The question addressed was at what pressure the density of KLiNb2O6 (R32) would be 4.934 g/cm³, with a tolerance of 0.020 g/cm³. It was answered by a series of PBEsol calculations in Quantum ESPRESSO. Only the settings 0, 3, 6 and 12 GPa were accessible to the calculations.

At 0 GPa, the initial calculation yielded 4.578 g/cm³. The current value was too low, and because pressure raises the density, the search turned to the side this implied. At 3 GPa the result was 4.681 g/cm³. A straight line through the last two results reached the target at about 10.4 GPa. The nearest available setting was 12 GPa, which gave 4.943 g/cm³. This met the target of 4.934 g/cm³ within the tolerance, and no further runs were made.

The runs were made in the order shown in the table below.

```
pressure (GPa)  density (g/cm³)
0                         4.578
3                         4.681
12                        4.943
```